Crystals that contain aluminium: a search by shear modulus

Which of these 8 crystals that contain aluminium has a shear modulus of 28.7 GPa, within 3.0 GPa? We calculate the shear modulus for one candidate at a time, using PET-OMat-S in UPET 0.3.1. From earlier calculations we already know the formation energy of each candidate. Here they are:

```
candidate	structure	formation energy (eV/atom)
Sc2Al2GaInN6	C2	-0.930
Al5Ga2InN8	P-42m	-1.001
Al4GaHgSe8	F-43m	-0.659
Al4Ni3Cu2Pt	P3m1	-0.447
AlGaTl4Sb6	Pm	0.058
Al6AsP5	P3m1	-0.597
AlGaPN	Pm	-0.460
Sc2AlGa2N5	R3m	-0.999
```

Here is a helpful pattern from earlier results: among crystals that contain aluminium, the shear modulus mostly falls as the formation energy rises. So we let the formation energy guide our choice. The first candidate is Al6AsP5, which gives 45.1 GPa. Since the result is too high, the next candidate should have a higher formation energy. We take Al4Ni3Cu2Pt (−0.447 eV/atom) and get 45.0 GPa. We are above the target, which points to a higher formation energy. The next candidate is AlGaTl4Sb6, with a formation energy of 0.058 eV/atom, and it gives 16.0 GPa. Here the search comes to an end without a hit. To see why, look at the range: based on what we have computed and the rule behind the search, the formation energy should sit between −0.447 eV/atom and 0.058 eV/atom. Every candidate still left lies outside it. Of the crystals we did compute, AlGaTl4Sb6 came closest, with 16.0 GPa.